Here the question is which of 13 films with (001) faces that contain fluorine reaches an ionisation energy of 7.77 eV, within 0.20 eV. We answer it by calculating one candidate after another with PBEsol in VASP. Previous calculations fix the mean nearest-neighbour distance of every candidate. The table below gathers these results.

\begin{tabular}{lrrr}
\hline
candidate & crystal structure & film & mean nearest-neighbour distance (Å) \\
\hline
KF(001) & – & 8 Å, K at the surface & 2.6157 \\
Rb2KF3(001) & – & 8 Å, Rb at the surface & 2.6791 \\
Li3Ag2F5(001) & – & 10 Å, Ag at the surface & 2.0807 \\
MgF2(001) & rutile & 7.6 Å & 1.9178 \\
RbLiF2(001) & C2/c & 11.6 Å & 2.0449 \\
NaBiF6(001) & Fm-3m & 8.6 Å & 2.0455 \\
ZrNF(001) & P2\_1/c & 10.6 Å & 2.0710 \\
KSbF6(001) & Fm-3m & 9.0 Å & 1.9926 \\
Zn3Hg2F10(001) & – & 8 Å, Hg at the surface & 1.9915 \\
Na2Li3F5(001) & – & 10 Å, Na at the surface & 2.0017 \\
LiF(001) & – & 10 Å, Li at the surface & 1.9885 \\
NaPF6(001) & Fm-3m & 11.7 Å & 1.7034 \\
Mg2Zn3F10(001) & – & 8 Å, Mg at the surface & 1.9342 \\
\hline
\end{tabular}

The choice follows a trend from earlier results for films with (001) faces that contain fluorine: those with a larger mean nearest-neighbour distance mostly have a lower ionisation energy. A calculation for Li3Ag2F5(001), the first candidate, yields 4.81 eV. That is too low, so the next candidate has a smaller mean nearest-neighbour distance: NaPF6(001), at 1.7034 Å. It gives 9.35 eV. The linear estimate from the two latest results points to a mean nearest-neighbour distance near 1.8347 Å. The closest remaining candidate is MgF2(001), at 1.9178 Å, which yields 7.75 eV. This matches the target of 7.77 eV, and the search stops after three runs.